Search across 15 crystals that contain ruthenium. Target mean nearest-neighbour distance: 2.6773 Å ± 0.0200 Å. Each candidate is run with MACE-MPA-0 in MACE 0.3.16.

Available beforehand: mean atomic mass for every candidate.

```
candidate           mean atomic mass (u)
RuAs (NiAs type)                    88.0
Ba2LaRuO6 (R-3)                     61.1
Pt3RuSi3Ge (R3)                    105.4
In3Ru (P4_2/mnm)                   111.4
SrRuO3 (P4/mmm)                     47.3
BaSrZrRuO6 (F-43m)                  51.3
Co3Ni2Ru (P3m1)                     65.9
ZnRuAs2 (R3m)                       79.1
AlRu (P2_13)                        64.0
Ba2ScRuO6 (Fm-3m)                   51.7
IrRu (WC type)                     146.6
TiAlRuBiO6 (R3)                     48.1
CuRu3 (P-6m2)                       91.7
Ga2Ru (Fddd)                        80.2
Sr2RuO4 (I4/mmm)                    48.6
```

Guide for the selection: in earlier results for crystals that contain ruthenium, mean atomic masses and mean nearest-neighbour distances mostly rise together.

Starting point SrRuO3, result 2.1555 Å.

The result is below target, so In3Ru, with a higher mean atomic mass of 111.4 u, is next. It gives 2.6852 Å.

In3Ru gives 2.6852 Å. Target met after two runs.